For Mg2SiSnO6 (R3), we searched for the biaxial strain in the (0001) plane at which the band gap equals 3.13 eV to within 0.04 eV, using PBE as implemented in CP2K. Runs could be performed only at -1.5, 0, +1.5 and +3 %.

The first run, at -1.5 %, gives 3.64 eV. Because the first run was made at an extreme setting and its value came out too high, the search can move in one direction only. With +1.5 %, the result is 3.15 eV. With this, the target of 3.13 eV is met within the tolerance, and the search is finished after two runs.